Using r2SCAN in VASP, we search for the biaxial strain in the (100) plane at which the effective hole mass of V2O5 (Pmmn) equals 2.896 mₑ within 0.060 mₑ. In this exercise, calculations are limited to -1.5, 0, +1.5 and +3 %.

At 0 %, the first calculation gives 2.581 mₑ. The result is too low, but a single run cannot tell us which way to move. A second run at +3 % gives 3.367 mₑ. From a straight line through the last two points, the target should lie near +1.2 %. The closest setting we can use is +1.5 %, and there the result is 2.921 mₑ. That is close enough to the target of 2.896 mₑ, and we stop after three runs.

All runs so far are summarised below, listed in the order in which they were made.

| strain (%) | hole mass (mₑ) |
|---|---|
| 0 | 2.581 |
| 3 | 3.367 |
| 1.5 | 2.921 |